This search runs through 10 films that contain aluminium to find an ionisation energy of 5.005 eV, allowing 0.030 eV. Calculations with PBE+D4 in CP2K are done for one crystal at a time. The geometries come from an earlier relaxation with PBEsol.

The table lists the band gap of each candidate, taken from earlier calculations.

```
candidate           crystal structure    film  band gap (eV)
AlGaPN(11-20)                    P3m1   7.0 Å          1.148
AlGa3Sb4(010)                      Cm   8.7 Å          0.615
Al3Ga2SbAs4(11-20)                R3m   8.1 Å          0.902
AlBiO3(11-20)                     R3c   8.0 Å          2.131
AlGa4As5(100)                     I-4  18.0 Å          0.947
GaAlN2(11-20)                    P3m1   7.9 Å          2.190
Al2InAs2P(010)                     Cm   8.1 Å          1.272
InAlN2(11-20)                    P3m1   6.6 Å          1.225
AlN(001)                    rock salt   4.0 Å          3.172
AlCuTe2(110)                    I-42d   4.2 Å          1.778
```

Earlier results for films that contain aluminium show that those with a larger band gap mostly have a higher ionisation energy. This guides the choice.

Starting with AlGaPN(11-20), the result is 5.415 eV. To bring the value down, a candidate with a smaller band gap is taken: AlGa3Sb4(010), at 0.615 eV. The result is 4.567 eV. A straight line through the two most recent points reaches the target at a band gap of roughly 0.890 eV. The nearest candidate left is Al3Ga2SbAs4(11-20), at 0.902 eV, and its result is 5.055 eV. The search yields no result. By the rule of the search and the values obtained so far, the required band gap is between 0.615 eV and 0.902 eV. The candidates not yet tried all fall outside this range. The closest value, 5.055 eV, belongs to Al3Ga2SbAs4(11-20).